Screening the estimated Vickers hardness of crystals with the wurtzite structure

The candidates are 11 crystals with the wurtzite structure, and the target is an estimated Vickers hardness of 6.00 GPa, within 0.80 GPa. Calculations with PET-MAD-S 1.6 in UPET treat them one at a time. Earlier calculations give the volume per atom of each candidate, listed in the table below.

| candidate | volume per atom (Å³) |
|---|---|
| GaP | 20.24 |
| GaSb | 28.91 |
| SiGe | 21.41 |
| BN | 5.89 |
| BP | 11.72 |
| InP | 25.72 |
| GaN | 11.37 |
| AlAs | 22.95 |
| SiSn | 27.39 |
| InN | 15.54 |
| GaAs | 22.84 |

For crystals with the wurtzite structure, earlier results link a larger volume per atom with a lower estimated Vickers hardness in most cases, which indicates where to look next.

1. BN comes first and gives 56.77 GPa.
2. A value that is too high calls for a larger volume per atom, so SiSn, whose volume per atom is 27.39 Å³, is calculated next, giving 4.50 GPa.
3. A straight line through the last two results puts the target at a volume per atom of about 26.77 Å³. Of the remaining candidates, InP comes nearest with 25.72 Å³ and gives 4.50 GPa.
4. The next candidate, AlAs, has a smaller volume per atom of 22.95 Å³, chosen because the last result was too low. Its result is 6.00 GPa.

This is the crystal that matches 6.00 GPa, found after four runs.